The task is to find, among 13 crystals of space group P2/m that contain selenium, a crystal whose density is 8.087 g/cm³, within 0.200 g/cm³. Each candidate is calculated in turn with LDA as implemented in VASP. Each candidate's mean atomic mass is available beforehand and is shown below.

```
candidate  mean atomic mass (u)
HfSnSe4                  102.18
ReMoSe2C2                 77.35
SiSeS                     46.37
ZrHfSe4                   97.60
Bi4Se3S3                 116.90
PtSnSe4                  104.95
TiSnSe4                   80.41
LiGaSeS                   46.92
FeRuSe4                   78.80
HfNbV2Se8                 83.75
TiSnSe2S2                 64.77
Pb3TeSe2                 151.19
ZrSnSe4                   87.64
```

Earlier results for crystals of space group P2/m that contain selenium show that those with a higher mean atomic mass mostly have a higher density. This tendency guides the choice among the candidates.

The search begins with HfNbV2Se8. Its density is 6.963 g/cm³. Since the result is too low, the next candidate should have a higher mean atomic mass. We choose PtSnSe4, with 104.95 u, and obtain 8.013 g/cm³. With this result, the crystal sought has been found, after two runs in total.